For Cu2AgPt (P2/m), the biaxial strain in the (001) plane is sought at which the volume per atom equals 14.83 Å³ to within 0.02 Å³. Each run uses SevenNet-0 in SevenNet 0.13.0. The available settings are limited to -1, 0, +1 and +2 %.

The search begins at 0 %, with a result of 14.51 Å³. It is known that stretching a crystal usually gives it more volume. With the value so far too low, the search moves to +1 %, which yields 14.67 Å³.

A straight line through the two latest runs meets the target at roughly +2.0 %. The next run is therefore at +2 %, the nearest available setting, giving 14.83 Å³. This run is within the tolerance, and the search concludes after three runs.

Below, the runs described in this section are listed in the order of execution.

```
strain (%)  volume per atom (Å³)
0                          14.51
1                          14.67
2                          14.83
```